The question is at which biaxial strain in the (0001) plane the in-plane stress of GaInP2 (P3m1) reaches 1.2 GPa, within 0.2 GPa. I approached it with PET-OMat-S calculations in UPET. No settings other than -1.5, -0.75, +0.75 and +1.5 % can be used for the runs.

At +1.5 %, the calculation gives 2.1 GPa. Because more stretching needs more tensile stress, and the current value is too high, the appropriate next step is -0.75 %. The run there gives -1.2 GPa. A straight line through the last two runs reaches the target at about +0.89 %. The nearest available setting is +0.75 %, which gave 1.1 GPa. This meets the target within the tolerance. The search is complete after three runs.